One at a time, 10 crystals of four elements are calculated with MACE-MPA-0+D3(BJ) in MACE until one has a mean nearest-neighbour distance of 2.5038 Å, within 0.0300 Å. The table lists the mean atomic mass of each candidate, which is already known.

| candidate | structure | mean atomic mass (u) |
|---|---|---|
| BeCd2HgSe4 | Pmm2 | 93.79 |
| WMoTeS3 | P3m1 | 83.93 |
| HfTiSn2S8 | C2/m | 60.02 |
| AlGaInSb3 | Imm2 | 96.13 |
| ZrHfSe2S2 | Cm | 81.96 |
| SrTi2SnO6 | P4/mmm | 39.81 |
| K2LaAlTe4 | C2/m | 94.31 |
| K2CaC2O6 | R-3m | 21.66 |
| ZrHfTi2O8 | I-4m2 | 41.12 |
| La2YScO6 | P3m1 | 50.77 |

In earlier results for crystals of four elements, the mean nearest-neighbour distance was mostly larger where the mean atomic mass was higher. This rule, limited to crystals of four elements, informs the selection.

For K2LaAlTe4, the first candidate, the mean nearest-neighbour distance is 3.0614 Å.

Too high. The next candidate should have a lower mean atomic mass, so La2YScO6 (50.77 u) is tried. It gives 2.2861 Å.

Joining the last two points with a straight line gives a mean atomic mass near 63.00 u. HfTiSn2S8, with 60.02 u, is nearest among the rest and gives 2.4925 Å.

Having found the crystal that meets the target, the search stops after three runs.